The aim is to find the pressure that brings the band gap of Ca2CdSnCl8 (P4mm) to 1.774 eV, within 0.020 eV. We answer this with PBE+D3(BJ) in VASP 6.6.1. The available settings are limited to 0, 1.5, 3 and 4.5 GPa.

We start at 0 GPa and obtain 1.909 eV. Since the first run starts from the edge of the range and gives too high a value, the search can only move one way. The run with 3 GPa follows and gives 1.655 eV. A linear estimate from the last two runs places the target near 1.6 GPa. We run the closest available setting, 1.5 GPa, and obtain 1.771 eV. This value is within the tolerance, which ends the search.